### Solution: choosing one of the crystals that contain indium by its formation energy

Question: which of these 14 crystals that contain indium reaches a formation energy of -1.5685 eV/atom, within 0.0600 eV/atom? I answer it by calculating candidates one by one with PBE in CP2K.

From earlier calculations, the candidates have the following volumes per atom.

| candidate | structure | volume per atom (Å³) |
|---|---|---|
| InAu4Sb | C2 | 21.814 |
| TaInPb2O6 | P4/mmm | 14.293 |
| GaIn5As3P3 | Cm | 27.251 |
| ScInN2 | P-4m2 | 15.425 |
| Y6ScInN8 | R-3m | 14.175 |
| In4Sb3As | R3m | 35.086 |
| In3Sb2P | P3m1 | 33.309 |
| ScInCu2O4 | P-3m1 | 13.776 |
| Al3Ga2InAs6 | P1 | 24.712 |
| In4Sb3As | P3m1 | 35.016 |
| AlGaIn4N6 | Cm | 14.456 |
| AlIn2Sb2As | P3m1 | 32.232 |
| Sc3GaIn2N6 | Cm | 14.608 |
| In3Au7 | C2 | 19.369 |

I choose using a trend from earlier results for crystals that contain indium: where the volume per atom is larger, the formation energy is mostly higher as well. The first candidate is In3Sb2P. Its formation energy is -0.1231 eV/atom. The value is too high, so the next candidate is Y6ScInN8, with a smaller volume per atom of 14.175 Å³. It yields -1.5363 eV/atom. The result is within the tolerance, so this is the crystal I wanted.